The question was which of these 16 crystals that contain tin reaches a band gap of 0.450 eV, give or take 0.100 eV. I worked through them one by one with revTPSS in VASP. The atomic positions and cells were taken from a prior r2SCAN relaxation. The table below gives the mean atomic mass of each candidate, known before the search.

```
candidate	mean atomic mass (u)
ZnSnAsP (I2_12_12_1)	72.5
ZrHfSiSnO8 (Pmm2)	45.4
Ba2TiSnO6 (P4/mmm)	53.7
Ba3Nb2SnO9 (P6_3/mmc)	57.4
Zn4SiSnO8 (F-43m)	38.3
CdAg2SnTe4 (I-42m)	119.7
Ti2SnPb3O9 (Pm)	65.3
Ba3Ti2SnO9 (Cmmm)	51.4
Sn2PN3 (P2_1)	51.7
CaSn (Cmcm)	79.4
CdCu2SnO4 (C2/m)	52.8
Na6CdSn2 (C2/m)	54.2
Si4Ge5Sn2C (Cm)	60.4
Si2GeSnO8 (P3m1)	31.3
SnSiO4 (P2)	35.1
HfAg5Sn2 (Pmm2)	119.4
```

For crystals that contain tin, previous results suggest that a higher mean atomic mass tends to mean a smaller band gap, and I picked candidates accordingly.

First up was SnSiO4, at 3.024 eV. The result exceeded the target, and a candidate with a higher mean atomic mass was chosen, CaSn at 79.4 u. This gave 0.000 eV. A straight line through the last two results puts the target at a mean atomic mass of about 72.8 u. Of the crystals left, ZnSnAsP comes nearest (72.5 u), and it gave 0.484 eV. So this is the crystal I was looking for, and I stopped after three runs.